**Crystals that contain sulfur: matching a target minimum direct gap**

Among 13 crystals that contain sulfur, one with a minimum direct gap of 1.99 eV is sought. The tolerance is 0.08 eV. Candidates are calculated one after the other with r2SCAN+D4 in the unnamed plane-wave code.

Earlier calculations give the formation energy of each candidate. The table lists them.

```
candidate,structure,formation energy (eV/atom)
K3SI,R3,-1.44
Ga2SeS,P-6m2,-0.75
ZnS,R3m,-1.04
Zn2Cd2SeS3,R3m,-0.88
ZnS,wurtzite,-1.04
Sb2TeSeS,R3m,-0.19
BaSrCu2S2F2,P4mm,-2.33
In6Te2Se3S,Cm,-0.60
InAg2BS4,I-4,-0.51
Ga4Se3S,P3m1,-0.71
Bi2SCl2O,P-4m2,-0.93
Na2SO4,Fddd,-2.01
Zn5SeS4,R3m,-0.99
```

Earlier results cover crystals that contain sulfur. In them, a smaller minimum direct gap usually accompanies a higher formation energy. That trend guides which candidate comes next. The opening candidate is ZnS (wurtzite), with a result of 2.83 eV. That is too high. The next candidate has a higher formation energy. It is In6Te2Se3S, with a formation energy of -0.60 eV/atom. It gives 0.84 eV. The last two results define a straight line. It reaches the target at a formation energy of roughly -0.85 eV/atom. Zn2Cd2SeS3, at -0.88 eV/atom, is the nearest remaining crystal. It yields 1.65 eV. A linear estimate from the last two results points to a formation energy near -1.00 eV/atom. The closest candidate left is Zn5SeS4, with -0.99 eV/atom. Its result is 2.20 eV. The result is above the target. So a crystal with a higher formation energy comes next: Bi2SCl2O, at -0.93 eV/atom. It yields 1.94 eV. This is the crystal sought. The search is complete.